# Tuning the transverse strain of HfO2 (P4_2/nmc) by strain along [001] under uniaxial stress

This section determines the strain along [001] under uniaxial stress for which the transverse strain of HfO2 (P4_2/nmc) is 0.043 % within 0.009 %. All runs use PET-OMat-S in UPET 0.3.1. Runs are available at -1, -0.5, +0.5 and +1 % and at no intermediate or further settings.

Starting at +0.5 %, the calculated value is -0.047 %. It is known that a crystal that is stretched in one direction usually shrinks across it. With the current value too low, this points to -0.5 % as the next setting. The run gave 0.045 %. The result is within the tolerance, which ends the search. In total, two runs were needed.